The task is to find which of 12 crystals of space group Pm-3n has a maximum zone-centre phonon frequency without LO shift of 344 cm⁻¹, within 4 cm⁻¹. We calculate the maximum zone-centre phonon frequency without LO shift one candidate at a time with PBEsol in GPAW 26.7.0.

The following table gives the mean atomic mass of every candidate.

| candidate | mean atomic mass (u) |
|---|---|
| Cr3Sn | 69 |
| MgZr3 | 74 |
| Re3Ge | 158 |
| Zr3Tl | 120 |
| TaNb3 | 115 |
| TaMo3 | 117 |
| Nb3Pt | 118 |
| Ti3Cu | 52 |
| Ta3Sb | 166 |
| Al3Sn | 50 |
| TaW3 | 183 |
| Ta3Au | 185 |

Earlier results for crystals of space group Pm-3n show that a higher mean atomic mass mostly goes with a lower maximum zone-centre phonon frequency without LO shift. This guides the choice of the next candidate.

The first calculation, for TaNb3, returns a maximum zone-centre phonon frequency without LO shift of 238 cm⁻¹.

To raise the value, we pick a crystal with a lower mean atomic mass, Al3Sn at 50 u. It gives 342 cm⁻¹.

That result matches the target within the tolerance, and this crystal is the one the search looks for.